Calculations with HSE06@PBE in GPAW show at which biaxial strain in its plane the minimum direct gap of Al2BN3 (single layer) comes to 4.37 eV, within 0.01 eV. A separate relaxation with PBEsol gave the crystal structures used here. The available settings are -2, -1, 0, +1 and +2 %. No others can be used.

First, a run at +2 %. It gives 4.25 eV. The search started from an extreme setting. That run gave a value that was too low. All remaining settings therefore lie on one side. The next choice was +1 %, which gave 4.32 eV. A straight line through the last two runs reaches the target at about +0.3 %. The nearest available setting is 0 %. It gives 4.38 eV. This meets the target of 4.37 eV within the tolerance. The search ends after three runs.